A target density among crystals that contain lead

Using r2SCAN in GPAW 26.7.0, we calculate the density of 15 crystals that contain lead one after the other until one of them comes within 0.20 g/cm³ of 6.05 g/cm³. The mean atomic mass is known beforehand for all candidates and is given in the following table.

| candidate | mean atomic mass (u) |
|---|---|
| SnPbCl2F2 (P4mm) | 72.5 |
| Ba2SnPbO6 (Fm-3m) | 69.7 |
| Si5PbC6 (Cm) | 35.0 |
| ZrRuPb2O6 (P4/mmm) | 70.3 |
| LaPb2Bi (P4/mmm) | 190.6 |
| GePb4C3 (P-4m2) | 117.2 |
| Li2CdPb (Heusler) | 83.4 |
| Li2AgPb (F-43m) | 82.2 |
| Au4PbBi (F-43m) | 200.7 |
| SrTiSnPbO6 (F-43m) | 55.7 |
| CaTi2PbO6 (P4/mmm) | 43.9 |
| MgPb (NiAs type) | 115.8 |
| ScTaPb2O6 (Fm-3m) | 73.6 |
| SnPb3S4 (Pmm2) | 108.6 |
| K2SnPbF6 (P4/mmm) | 51.8 |

To choose among the candidates, we relied on a trend seen in earlier results for crystals that contain lead: a higher mean atomic mass mostly comes with a higher density.

1. Our first candidate, LaPb2Bi, gives a density of 10.28 g/cm³.
2. Too high, so we move to a lower mean atomic mass. The candidate SnPb3S4 has 108.6 u and gives 6.82 g/cm³.
3. A straight-line estimate through the latest two results gives a mean atomic mass of about 90.4 u. Of the candidates not yet calculated, Li2CdPb lies nearest, at 83.4 u, and yields 7.03 g/cm³.
4. Here the result for Li2CdPb went against the trend in mean atomic mass, moving away from the target. We take this into account and continue. Since the value is too high, the next choice is Ba2SnPbO6, with a lower mean atomic mass of 69.7 u. Its result is 7.76 g/cm³.
5. With Ba2SnPbO6 the value went the wrong way, contrary to the rule of thumb. This shows that the mean atomic mass alone does not decide the result, and the search goes on. Since the value is too high, the next choice is Si5PbC6, with a lower mean atomic mass of 35.0 u. Its result is 5.06 g/cm³.
6. The next candidate is chosen with a straight line through the last two results, which meets the target at a mean atomic mass of about 47.7 u. This is closest to CaTi2PbO6 (43.9 u), which gives 6.15 g/cm³.

Since this crystal meets the target, we stop here.